Goal: find the share of Ga replaced by Al at which Ga2O3 (C2/m) has a band gap of 2.270 eV (±0.100 eV). All runs used PBE+D3(BJ) in GPAW 26.7.0. Relaxation was done separately, with PBE. Runs are only available at 0, 25, 50, 75 and 100 %.

At 75 % the result is 3.517 eV. Too high, but one run can't show which way to move. A second run at 50 %: 2.961 eV.

A linear estimate from the last two runs points to about 19 %, so I ran the nearest setting, 25 %: 2.321 eV. Close enough to 2.270 eV, so that ends the search after three runs.